Among 15 crystals that contain lead, I searched for one with a volume per atom of 15.52 Å³, within 0.80 Å³. The calculations used PBE in VASP 6.6.1, one candidate per run. For all candidates, the mean atomic mass is known beforehand:

```
candidate    structure  mean atomic mass (u)
BaNi2GePb         I4mm                106.91
Pb2TeSe           P3m1                155.24
PbCl2           rutile                 92.70
CuPbSe2         P4/mmm                107.17
Cu2PbO2           C2/c                 73.26
Si4Ge5Pb           R3m                 68.27
Mg3Sn2PbSe6       C2/m                 82.61
ZrTiPb2O6       P4/mmm                 64.95
BaPbS2O8        Pmc2_1                 44.72
Pb2Br2O           Cmmm                118.04
Pt2PbTeS2        P-4m2                131.51
CaZrAg2Pb2       P-62m                126.91
ZrHf2Pb3O9          Pm                 80.92
EuHfTiPbO6       F-43m                 68.15
LaPb2PS6          C2/m                 77.66
```

Earlier results for crystals that contain lead show that those with a higher mean atomic mass mostly have a larger volume per atom. I used that to choose among the candidates.

1. The search began with Pb2Br2O. That gives 27.33 Å³.
2. Too high, so I picked Cu2PbO2, whose mean atomic mass is lower at 73.26 u. Its result is 15.78 Å³.

So this is the crystal that meets 15.52 Å³.